# A target density for SiGe3C2 (P3m1): search over the pressure

The task is set for SiGe3C2 (P3m1). At which pressure does its density come to 4.615 g/cm³, within 0.010 g/cm³? Calculations with GFN1-xTB in tblite are used to answer this. The runs are limited to 0, 1, 2 and 3 GPa.

A first run at 0 GPa gives 4.514 g/cm³. 1 GPa is chosen next. The reason is that the current value is too low and pressure raises the density. The run at 1 GPa gives 4.611 g/cm³. At 1 GPa, 4.611 g/cm³ is obtained. This meets the target of 4.615 g/cm³. In all, two runs were made.